# Finding a target band gap among crystals of space group P3m1 that contain sulfur

This section looks for a band gap of 0.935 eV, within 0.040 eV, among 8 crystals of space group P3m1 that contain sulfur. We compute the band gap of each candidate separately, with LDA+SOC in GPAW. A separate relaxation with r2SCAN+D3(BJ) gave the crystal structures used here. The mean atomic mass of each candidate is already known. The table lists it.

```
candidate  mean atomic mass (u)
ZrSnS4                     56.4
TaNbTe2S2                  98.9
GeSnSe3S                   76.7
TaReTe2S2                 114.4
TiSnS4                     49.1
HfSnS4                     70.9
Mo2TeS3                    69.3
TaMoTe2S2                  99.4
```

For crystals of space group P3m1 that contain sulfur, a higher mean atomic mass mostly goes with a smaller band gap. The search uses this trend to pick candidates. For TaReTe2S2, the first candidate, the band gap is 0.000 eV. This is too low. So a crystal with a lower mean atomic mass is next: ZrSnS4, with a mean atomic mass of 56.4 u. It gives 0.899 eV. This is the crystal that was sought.